### A worked example: screening crystals of space group P-3m1 by elastic constant C13

Which of these 12 crystals of space group P-3m1 has an elastic constant C13 of 228.0 GPa, to within 9.0 GPa? To find out, we calculate the elastic constant C13 for one candidate at a time, using PET-OMAD-S in UPET 0.3.1. For each candidate, the mean nearest-neighbour distance is already known from earlier calculations. The table that follows lists them.

```
candidate   mean nearest-neighbour distance (Å)
Cs2PdC2                                  2.2094
W3Mo5N8                                  2.1462
Mg3Sb2                                   2.8719
Cs2ScCuCl6                               2.7066
Zr2Nb4C3                                 2.2051
Pb3TeSe2                                 3.0840
TiTaN2                                   2.1532
InCu2Au                                  2.6708
Ca2MgS3                                  2.7172
SiSn                                     2.5375
SrAl2C2                                  2.2321
SrMg2As2                                 2.7687
```

Let us use what is already known about crystals of space group P-3m1. For these crystals, earlier results show that a larger mean nearest-neighbour distance mostly comes with a lower elastic constant C13, and this helps us decide which candidate to try. First we take Mg3Sb2, for which the elastic constant C13 is 24.4 GPa. Too low, so next comes TiTaN2 with a smaller mean nearest-neighbour distance of 2.1532 Å, giving 188.6 GPa. Since the value is too low, a crystal with a smaller mean nearest-neighbour distance is chosen next. This is W3Mo5N8, with 2.1462 Å, and it gives 237.8 GPa. Here the search stops without a result. If we follow the rule that guided it and look at the values gathered so far, the mean nearest-neighbour distance we are after should be between 2.1462 Å and 2.1532 Å. No untried candidate sits inside those bounds. Of all the crystals we computed in three runs, W3Mo5N8 came closest, with a value of 237.8 GPa.